# Control of in-plane stress in GaIn2Sb3 (Cc) by biaxial strain in the (010) plane

We seek the biaxial strain in the (010) plane for which the calculated in-plane stress of GaIn2Sb3 (Cc) equals 0.66 GPa within 0.08 GPa. All runs use r2SCAN in VASP 6.6.1. Runs can be carried out at -1, -0.5, +0.5 and +1 %, and at no other setting.

Starting at +0.5 %, the calculation gives 0.46 GPa.

The current value is too low, and more stretching needs more tensile stress. Accordingly, +1 % is chosen next. It gives 0.84 GPa. Neither +0.5 % nor +1 % gives a result within the tolerance, although these neighbouring settings bracket the target of 0.66 GPa. Of the two, +1 % is closer, with 0.84 GPa. Interpolating linearly between them gives about +0.76 % for the target.